### Finding the pressure that gives MnGaPd2 (Heusler) a target volume per atom

The volume per atom of MnGaPd2 (Heusler) should come to 13.984 Å³, within 0.070 Å³. I search over the pressure, with r2SCAN in VASP. I have no settings other than 0, 5, 10 and 20 GPa to work with.

Starting point 0 GPa. Result: 14.629 Å³. So far the result is too high. I know that pressure lowers the volume per atom. That points to 10 GPa, and there I got 13.830 Å³. The results at 0 GPa and 10 GPa bracket the target. At 5 GPa, between them, I get 14.197 Å³. There is no setting to report. The target sits between the results for the adjacent settings 5 GPa and 10 GPa, and neither is close enough. Of the two, 10 GPa is closer (13.830 Å³). On a straight line between them, 13.984 Å³ corresponds to about 7.9 GPa.